The task is to find which of 14 crystals that contain niobium has a formation energy of −0.523 eV/atom, within 0.100 eV/atom. The formation energy is calculated for one candidate at a time, with PBE in SIESTA 5.4.2.

For each candidate, the volume per atom is known from previous calculations. The table collects these values.

| candidate | structure | volume per atom (Å³) |
|---|---|---|
| TaNb2WGe4 | R3m | 18.2 |
| Li2TaNbS6 | R-3 | 19.2 |
| LiNbO3 | R-3c | 11.0 |
| Ca2ScNbO6 | P4/mmm | 13.1 |
| Nb2IrWO8 | Cmm2 | 11.7 |
| ZrTi2NbSi4 | Pmmm | 16.0 |
| Hf2Nb3CN4 | Immm | 11.4 |
| HfTiNbN3 | P3m1 | 10.8 |
| ZrHfNb2W2 | Imm2 | 19.3 |
| Nb3Bi | Pm-3n | 19.7 |
| ZrNbMo2 | Heusler | 17.7 |
| ZrNbC2 | R-3m | 12.1 |
| NbRu | P4/mmm | 16.1 |
| SrNbO3 | cubic perovskite | 13.5 |

The candidates are crystals that contain niobium. For such crystals that contain niobium, earlier results link a larger volume per atom with a higher formation energy in most cases. The choice relies on this link. A first calculation for SrNbO3 gives −2.961 eV/atom. That is too low. The next candidate has a larger volume per atom. It is Nb3Bi, with a volume per atom of 19.7 Å³. It gives 0.056 eV/atom. Linear estimate: the target lies at a volume per atom of about 18.5 Å³. Among those left, TaNb2WGe4 is closest, with 18.2 Å³. It gives 0.222 eV/atom. For TaNb2WGe4, the value went the wrong way. The rule of thumb failed here. The volume per atom alone does not decide. The search continues. Since the value lies above the target, we choose NbRu for its smaller volume per atom, 16.1 Å³. Its result is −0.194 eV/atom. This lies above the target. The search moves to a smaller volume per atom. The candidate is ZrTi2NbSi4 (16.0 Å³), and it gives −0.488 eV/atom. The match is found. The search ends here, after five runs.